Finding a crystal with a chosen minimum direct gap among crystals of space group P3m1

Which of 10 crystals of space group P3m1 has a minimum direct gap of 2.9 eV, within 0.1 eV? We calculate the minimum direct gap for one candidate at a time. Each run uses LDA in FLEUR. Before these calculations, all structures were relaxed with PBEsol.

We already have the mean atomic mass of each candidate. The table shows these values.

| candidate | mean atomic mass (u) |
|---|---|
| YAlO3 | 32.78 |
| GaBP2 | 35.62 |
| MgCdSeS | 61.94 |
| MgZn2CdO4 | 41.43 |
| SrGaSnH | 69.27 |
| ScAl2GaN4 | 28.08 |
| BaGaSnH | 81.69 |
| AlGaInP3 | 50.74 |
| ScAlBN3 | 20.79 |
| CaGaSnH | 57.38 |

Earlier results for crystals of space group P3m1 show a trend. Those with a higher mean atomic mass mostly have a smaller minimum direct gap. We use this to choose the next candidate. We start with BaGaSnH. The result is 0.2 eV. The result is below the target. The next candidate should have a lower mean atomic mass. We take ScAl2GaN4, whose mean atomic mass is 28.08 u. It gives 3.0 eV. The value agrees with 2.9 eV within the tolerance. So this crystal is the one we wanted.